TiSiO4 (C2/m): strain along [010] under uniaxial stress required for a given band gap

The strain along [010] under uniaxial stress is sought at which TiSiO4 (C2/m) has a band gap of 2.57 eV (tolerance 0.01 eV). Runs are done with PBEsol in VASP 6.6.1. Calculations are restricted to the settings -1.5, 0, +1.5 and +3 %.

At -1.5 %, the first calculation yields 2.60 eV. With +1.5 %, the next run gives 2.48 eV. This follows from the first run, which used the outermost setting and returned a value that was too high, so only one side of the range was left to search. The results at -1.5 % and +1.5 % bracket the target. A run at 0 %, between them, yields 2.58 eV. This agrees with the target within tolerance, which ends the search.

The runs described above are listed below in the order in which they were carried out.

```
strain (%)  band gap (eV)
-1.5                 2.60
1.5                  2.48
0                    2.58
```